A crystal with a set effective electron mass, chosen from crystals that contain strontium

Which of 8 crystals that contain strontium has an effective electron mass of 0.36 mₑ, within 0.02 mₑ? The effective electron mass is calculated with PBEsol in VASP, one candidate at a time. Earlier calculations give the following minimum direct gap for each of the candidates.

```
candidate    structure  minimum direct gap (eV)
SrTi2PbO6        P-6m2                      1.6
SrHfTa2O8           Cm                      3.5
KSr2AsI2         P-6m2                      1.0
SrCd3F8          Pm-3m                      3.5
Ba3SrTaNbO9       P3m1                      3.2
BaSrHfTiO6        Pmmm                      2.5
Sr3Sn2O7        I4/mmm                      2.6
BaSrBr2F2         R-3m                      3.0
```

In earlier results for crystals that contain strontium, a larger effective electron mass is mostly found together with a larger minimum direct gap. This helps in picking the next candidate.

The first candidate is BaSrBr2F2, and its effective electron mass comes out as 0.88 mₑ.

This is too high, so a crystal with a smaller minimum direct gap is next: SrTi2PbO6, whose minimum direct gap is 1.6 eV. It gives 0.78 mₑ.

The result lies above the target. The next candidate therefore has a smaller minimum direct gap: KSr2AsI2, at 1.0 eV, which gives 0.22 mₑ.

Taken together, the results so far and the rule that guided the search place the minimum direct gap of the wanted crystal between 1.0 eV and 1.6 eV. None of the candidates still untried falls within that interval, so the search ends here after three runs. The closest result was that of KSr2AsI2, at 0.22 mₑ.